**Selection by mean nearest-neighbour distance from crystals of space group R3**

This section searches 8 crystals of space group R3 for a mean nearest-neighbour distance of 2.47 Å ± 0.02 Å. Calculations use PET-OMat-S in UPET 0.3.1, one candidate at a time. Known values of mean atomic mass for all candidates:

```
candidate   mean atomic mass (u)
LiTiSnBiO6                  47.8
FeRuBi2O6                   67.1
Pt4SiGe3                   128.3
VZn2BO6                     28.9
HfCd2GeO6                   57.2
Sc2GaInO6                   37.0
CrAl3O6                     22.9
LiHf2FeO6                   51.6
```

Earlier results for crystals of space group R3 show that those with a higher mean atomic mass mostly have a larger mean nearest-neighbour distance. This guides the choice of candidates. HfCd2GeO6 is calculated first. Result: 2.01 Å. The result falls short of the target. The next choice, Pt4SiGe3, has a higher mean atomic mass of 128.3 u and gives 2.53 Å. Since the value is above the target, FeRuBi2O6 is chosen for its lower mean atomic mass (67.1 u). Result: 2.10 Å. Status: no match. Expected mean atomic mass range, from the results so far and the search rule: 67.1 u to 128.3 u. Untried candidates in that range: none. Closest result: Pt4SiGe3, with 2.53 Å.